# Screening crystals that contain aluminium for a chosen minimum direct gap

The question in this part is which of 10 crystals that contain aluminium has a minimum direct gap of 2.318 eV, within 0.100 eV, where the minimum direct gap is calculated for one candidate at a time with HSE06 in the unnamed code. For the structures, I used geometries that had been relaxed earlier with PBE.

Each candidate is listed below together with its mean atomic mass, which was known in advance.

| candidate | structure | mean atomic mass (u) |
|---|---|---|
| Sr4VAlO8 | C2/m | 39.7 |
| Al6Sb3As2P | P31m | 59.0 |
| Ti2AlCuO6 | R3 | 28.2 |
| AlGa5As6 | R3 | 68.8 |
| AlSb | wurtzite | 74.4 |
| AlPO4 | I-4 | 20.3 |
| ScAlO3 | cubic perovskite | 24.0 |
| Al2GaInN4 | P3m1 | 36.8 |
| YAl2N3 | Cmcm | 30.8 |
| TaAlO4 | P-4m2 | 45.3 |

Since earlier results for crystals that contain aluminium show that a higher mean atomic mass generally comes with a smaller minimum direct gap, this was used as a guide in the search.

I started with ScAlO3, and its minimum direct gap comes out as 3.765 eV.

Because the last result is too high, Al2GaInN4 was taken next, as its mean atomic mass of 36.8 u is higher, and the calculation gives 2.311 eV.

This value is sufficiently close to the target, so this crystal is the one the search was aiming for.